For SiC (zinc blende), which thickness of a hydrogen-capped film with (110) faces gives an ionisation energy of 5.081 eV, within 0.004 eV? Each run is a PBEsol calculation in Quantum ESPRESSO. The calculations can be done at 6.2, 9.2, 12.3 and 15.4 Å and at no other setting.

At 9.2 Å, the first run gives 5.099 eV.

The result exceeds the target. To find the direction, a second run is made at 15.4 Å. Result: 5.069 eV.

Between 9.2 Å and 15.4 Å the value crosses the target. The run at 12.3 Å gives 5.078 eV.

The tolerance is met. The search stops here.

For reference, all runs are shown below in order of execution.

| thickness (Å) | ionisation energy (eV) |
|---|---|
| 9.2 | 5.099 |
| 15.4 | 5.069 |
| 12.3 | 5.078 |